Which of 13 crystals of space group P3m1 reaches an elastic constant C33 of 77.33 GPa, within 10.00 GPa? To answer this, I computed the elastic constant C33 of one candidate at a time with PET-OMat-S in UPET. Table 1 lists the volume per atom of each candidate, taken from earlier calculations.

```
candidate     volume per atom (Å³)
Co3Ni2Ru                    11.467
AlGa2In3P6                  23.595
Cd3SeS2                     27.361
Al4Ga2SbAs5                 24.696
Ga2NiAu                     15.747
Al4GaInN6                   11.656
Al3Ga3Sb5P                  28.605
AlGa5SbAs5                  24.768
ZrCdSbN                     24.931
Zn2SeS                      21.901
ZnCd7Se8                    29.121
Zn2Be2Te2SeS                22.536
NaAsTeSe                    34.682
```

The choice of candidates was guided by earlier results for crystals of space group P3m1, in which a larger volume per atom was mostly accompanied by a lower elastic constant C33.

1. I began with ZrCdSbN and found an elastic constant C33 of 90.88 GPa.
2. The result lies above the target, which calls for a larger volume per atom. I took Cd3SeS2, at 27.361 Å³, and its calculation gave 83.48 GPa.

The crystal thus meets the criterion, and the search was complete after two runs.